# Finding a crystal with a chosen minimum direct gap among crystals of space group I-4m2

This search covers 12 crystals of space group I-4m2. The target is a minimum direct gap of 1.439 eV, within 0.100 eV, calculated with r2SCAN in the unnamed code for one candidate at a time.

For each candidate, previous calculations provide the volume per atom, as shown below.

```json
[
  {"candidate": "Mg2Zn2CdTe5", "volume per atom (Å³)": 31.93},
  {"candidate": "Zn3TeS2", "volume per atom (Å³)": 22.34},
  {"candidate": "Hf2SiGeO8", "volume per atom (Å³)": 11.20},
  {"candidate": "Li2ScInO4", "volume per atom (Å³)": 10.53},
  {"candidate": "LiLaNb2O7", "volume per atom (Å³)": 13.46},
  {"candidate": "YNbSiGeSe8", "volume per atom (Å³)": 25.80},
  {"candidate": "MgZn4S5", "volume per atom (Å³)": 20.16},
  {"candidate": "Li2YInO4", "volume per atom (Å³)": 11.70},
  {"candidate": "AlGa2In2As5", "volume per atom (Å³)": 24.95},
  {"candidate": "AlGa2As3", "volume per atom (Å³)": 22.80},
  {"candidate": "ScGeSe2I", "volume per atom (Å³)": 30.40},
  {"candidate": "YNbSiGeO8", "volume per atom (Å³)": 11.47}
]
```

Within crystals of space group I-4m2, earlier data show that crystals with a larger volume per atom mostly have a smaller minimum direct gap. This is used to direct the search.

The search begins with Li2YInO4. Its minimum direct gap is calculated as 3.724 eV. This is too high, so a crystal with a larger volume per atom is taken next: AlGa2As3, whose volume per atom is 22.80 Å³. It gives 1.384 eV. This lies within the tolerance of the target, and the crystal is the one looked for. The search ends after two runs.